### Finding the biaxial strain in the (0001) plane that gives TaPbS2 (P6_3/mmc) a chosen mean nearest-neighbour distance

Using PBE in Quantum ESPRESSO, I searched for the biaxial strain in the (0001) plane at which TaPbS2 (P6_3/mmc) has a mean nearest-neighbour distance of 2.5910 Å, with a tolerance of 0.0006 Å. It should be said that runs could only be carried out at -2.4, -1.6, -0.8 and 0 %, and no intermediate settings were considered.

I started at 0 %, which gives 2.6028 Å.
It is known that stretching a crystal usually moves its atoms apart. As the result up to this point was too high, this pointed towards -0.8 %, which gave 2.5995 Å.
A straight line through the last two runs reaches the target at about -2.86 %. The nearest available setting is -2.4 %, which gives 2.5909 Å.
This is within the tolerance, so the search ended here.